Search among crystals of two elements for a given maximum zone-centre phonon frequency without LO shift

A search is made among 13 crystals of two elements for a maximum zone-centre phonon frequency without LO shift of 417 cm⁻¹, within 30 cm⁻¹. One candidate at a time is calculated, with PBEsol in VASP 6.6.1.

Values of volume per atom from earlier calculations are given for each candidate in the table below.

```
candidate         volume per atom (Å³)
AmO2 (fluorite)                 12.540
ZrPd2 (I4/mmm)                  16.746
Ru3Si2 (P-3m1)                  13.730
GaAs (NiAs type)                18.878
Al5W (P6_322)                   15.155
Al3Ni (Pmmm)                    13.857
Bi3Sb (Pm)                      33.520
CaSi2 (I4_1/amd)                20.027
GaN (R-3m)                      11.863
RhSe2 (Pa-3)                    17.918
OsSe2 (Pa-3)                    17.494
CrB (I4_1/amd)                   8.126
GaAs (Pa-3)                     20.795
```

The choice was guided by earlier results for crystals of two elements: where the volume per atom is larger, the maximum zone-centre phonon frequency without LO shift is mostly lower.

First candidate: RhSe2. Result: 235 cm⁻¹.

The result is too low, so a crystal with a smaller volume per atom is taken next: Ru3Si2, with 13.730 Å³. It gives 377 cm⁻¹.

Linear estimate: a volume per atom of about 12.550 Å³. Nearest remaining candidate: AmO2, at 12.540 Å³. Result: 443 cm⁻¹.

This crystal meets the target. The search was completed in three runs.